Using bond-order in LAMMPS, we look for the biaxial strain in the (001) plane at which ZnCdTe2 (Cm) has a strain normal to the plane of 3.0 %, give or take 0.3 %. The workflow can run calculations only at -3, -1.5, +1.5 and +3 %.

We start at +3 % and obtain -2.8 %. The current value is too low. Since a crystal that is stretched in a plane usually gets thinner across it, the next setting has to lie on the side that corrects this, which is +1.5 %. It gives -1.4 %. A linear estimate based on the last two runs points to about -3.2 %. At -3 %, the closest setting available, we obtain 2.9 %. That is close enough to 3.0 % to fall within the tolerance, and the search stops after three runs.